Pressure needed for a given mean nearest-neighbour distance in KYTi2O6 (P4/mmm)

Question: at which pressure does the mean nearest-neighbour distance of KYTi2O6 (P4/mmm) reach 2.0893 Å, within 0.0010 Å? Calculations with MACE-MPA-0 in MACE 0.3.16 answer it. Runs are possible only at the following settings: 0, 1.5, 3 and 6 GPa.

The first run, at 0 GPa, gives 2.0973 Å. 1.5 GPa is chosen next, because the value is too high and pressure usually brings the atoms closer together. It gives 2.0916 Å. The last step went the right way but not far enough. The next run, at 3 GPa, gives 2.0860 Å. Result: no setting qualifies. The neighbours 1.5 GPa and 3 GPa bracket 2.0893 Å without reaching the tolerance. 1.5 GPa is nearer, with 2.0916 Å. On a straight line between them, 2.0893 Å is reached at about 2.1 GPa.

The runs above, listed in the order in which they were carried out:

```
pressure (GPa)  mean nearest-neighbour distance (Å)
0                                            2.0973
1.5                                          2.0916
3                                            2.0860
```